Setting biaxial strain in the (0001) plane for a target birefringence in CdTiO3 (R-3)

The question is at which biaxial strain in the (0001) plane the birefringence of CdTiO3 (R-3) reaches -0.183, within 0.005. Calculations with PBEsol in VASP 6.6.1 answer it. Runs are available only at the following settings: -2, -1, 0, +1 and +2 %.

Run one is at 0 %. It gives -0.160.

The value is too high. One run gives no direction. The second run, at +2 %, yields -0.212.

The last two runs define a straight line. It meets the target at about +0.9 %. At +1 %, the nearest setting, the value is -0.186.

The result matches the target of -0.183 within the tolerance. The search stops after three runs.